The goal is to find the strain along [100] under uniaxial stress at which the volume per atom of GaAlAs2 (P-4m2) comes to 22.922 Å³, give or take 0.040 Å³. The tool for this is r2SCAN+D4, run in the unnamed code. The calculations could be run only at -3, -1.5, 0, +1.5 and +3 %.

The first run, at 0 %, gives 22.576 Å³.

The value stands too low at this point. Because stretching a crystal usually gives it more volume, the right move is clear. The search goes to +1.5 %. There it finds 22.753 Å³.

A straight line through the last two runs reaches the target at about +2.9 %. The nearest available setting is +3 %, which gives 22.922 Å³.

This meets the target closely enough, and the search ends.